### Selecting from crystals of space group P4/mmm that contain oxygen by elastic constant C33

We searched 11 crystals of space group P4/mmm that contain oxygen for one with an elastic constant C33 of 62 GPa, to within 10 GPa. Candidates were calculated one after the other with SevenNet-0 in SevenNet.

Below, the candidates are listed together with their mean nearest-neighbour distance from earlier calculations.

\begin{tabular}{lr}
\hline
candidate & mean nearest-neighbour distance (Å) \\
\hline
KLaSn2O6 & 2.208 \\
KLaHf2O6 & 2.221 \\
Ba2CoNiO5 & 2.077 \\
Ba2LiAlO4 & 2.101 \\
BaHfAl2O6 & 2.008 \\
Sr2ScBiO6 & 2.228 \\
Ba3Zr2TaO9 & 2.264 \\
MoTeO6 & 1.912 \\
LaYNi2O6 & 2.055 \\
Cs2YTa2O8 & 2.300 \\
LaAl2BiO6 & 2.052 \\
\hline
\end{tabular}

The choice is guided by earlier results for crystals of space group P4/mmm that contain oxygen: those with a larger mean nearest-neighbour distance mostly have a lower elastic constant C33. The first candidate is KLaHf2O6, whose elastic constant C33 comes out as 341 GPa. This is too high, so the next candidate should have a larger mean nearest-neighbour distance. We chose Ba3Zr2TaO9, with a mean nearest-neighbour distance of 2.264 Å, which gives 286 GPa. This is above the target, so we turned to Cs2YTa2O8, whose mean nearest-neighbour distance of 2.300 Å is larger. Its result is 64 GPa. This crystal therefore meets the requirement, and no further candidates need to be calculated.